The biaxial strain in the (010) plane at which the minimum direct gap of CdHg3O4 (Pm) reaches 2.105 eV, within 0.007 eV, was sought by calculations at the HSEsol+SOC level with the unnamed code. The geometries used were obtained from a preceding relaxation with r2SCAN+D3(BJ). Calculations can be performed only at the following settings: -2, -1, 0, +1 and +2 %.

The starting point was +1 %, for which 2.003 eV was found.
With the value below the target and only one run available, a second point was required. At 0 %, 2.042 eV was obtained.
The last two results, joined by a straight line, place the target at about -1.6 %. At -2 %, the nearest setting available, 2.102 eV was obtained.
The value of 2.102 eV at -2 % satisfies the target. The search was ended after three runs.